**Which biaxial strain in the (001) plane brings the in-plane stress of AlCl3 (C2/m) to its target value**

At what biaxial strain in the (001) plane does the in-plane stress of AlCl3 (C2/m) come to 2.2 GPa, within 0.2 GPa? To answer this, we ran calculations with PBE+D3 in CP2K 2026.2 at a sequence of settings. Only the settings -2.4, -1.2, +1.2 and +2.4 % were available for runs, and no values between them have been computed.

A first run at -1.2 % yielded -1.3 GPa.

Since more stretching needs more tensile stress, and the value found so far was too low, the search shifted to +1.2 %, where the result was 1.1 GPa.

Drawing a straight line through the two most recent results puts the target near +2.3 %. We therefore chose +2.4 %, which is as close as the settings allow, and found 2.2 GPa.

Since this is within the tolerance, the search was complete.

To close this part of the report, the table below sets out each run in the order in which it was made.

| strain (%) | in-plane stress (GPa) |
|---|---|
| -1.2 | -1.3 |
| 1.2 | 1.1 |
| 2.4 | 2.2 |